Among 14 crystals that contain lithium, one is sought whose formation energy equals −3.0732 eV/atom within 0.1000 eV/atom. The candidates are calculated one after the other with SevenNet-0 in SevenNet 0.13.0. The values of volume per atom from earlier calculations are collected in the following table.

\begin{tabular}{lrr}
\hline
candidate & structure & volume per atom (Å³) \\
\hline
LiTaSe2 & P6\_3/mmc & 18.481 \\
Ba3LiN & P6\_3/mmc & 41.258 \\
Na2LiAlF6 & Fm-3m & 11.281 \\
NaLiI6O16 & P-4 & 16.576 \\
Li3AlGa2S5O & Cm & 15.870 \\
Na3Li2ReO6 & C2 & 11.214 \\
LiAlF4 & R-3m & 9.472 \\
Li2VNiS4 & C2/m & 15.303 \\
Li6Ga5Cd & P3m1 & 15.850 \\
Li3CuF6 & R-3 & 10.622 \\
Li3Ga2 & R-3m & 15.242 \\
KLiNb2Se4 & P-3m1 & 20.878 \\
LiLaO2 & P3m1 & 16.887 \\
Na2Li2Ta3NbO12 & R3 & 11.755 \\
\hline
\end{tabular}

Earlier results for crystals that contain lithium show that those with a larger volume per atom mostly have a higher formation energy. This guides the choice of candidates. The first candidate is Li3CuF6, whose formation energy comes out as −2.3057 eV/atom. Since the value is too high, a candidate with a smaller volume per atom is chosen, namely LiAlF4 (9.472 Å³). The calculation gives −3.0564 eV/atom. This lies within the tolerance, and the crystal is accordingly the one sought.